Worked example: finding the biaxial strain in the (0001) plane at which LiCoO2 (R-3m) reaches a chosen density

We want the biaxial strain in the (0001) plane that brings the density of LiCoO2 (R-3m) to 5.08 g/cm³, with a tolerance of 0.01 g/cm³. To find it, we run calculations with PET-OMat-S in UPET at several settings. Only the settings -1.2, 0, +1.2 and +2.4 % are open to us, so we work with these.

The first run, at 0 %, gives 4.99 g/cm³. So far the result is too low. Here it helps that stretching a crystal usually lowers its density. Following that, we move to -1.2 %, which gives 5.07 g/cm³. We are within the tolerance now, and the search stops.